For CaMg2Bi2 (P-3m1), we searched for the pressure that brings the maximum zone-centre phonon frequency without LO shift to 253.15 cm⁻¹, allowing a deviation of 1.00 cm⁻¹, using PBEsol as implemented in VASP. Runs are available at 0, 1, 2 and 4 GPa and at no other settings.

At 0 GPa, the starting point, the result is 233.34 cm⁻¹. Because the first run was already at a limit of the range and came out too low, the remaining choices all fall on one side. 2 GPa was next in line and produced 243.65 cm⁻¹. The linear estimate based on the last two runs is about 3.8 GPa. Running at 4 GPa, the nearest setting on offer, gives 253.49 cm⁻¹. The result falls within the tolerance, so this setting is the one we keep.